Target: density of 10.29 g/cm³ for WSi2 (Fddd), within 0.02 g/cm³. Setting to vary: pressure. Calculations with PBEsol in the unnamed plane-wave code. The available settings are -2, -1, 0, 0.3, 0.7, 1.5, 5, 7.5 and 10 GPa. Nothing in between can be run.

First run at 0 GPa: 9.97 g/cm³. So far the value is too low. We know that pressure raises the density. That points to 1.5 GPa, which gives 10.03 g/cm³. From a straight line through the last two results: about 8.00 GPa. Nearest setting, 7.5 GPa, gives 10.28 g/cm³. This is within the tolerance of the target. The search ends.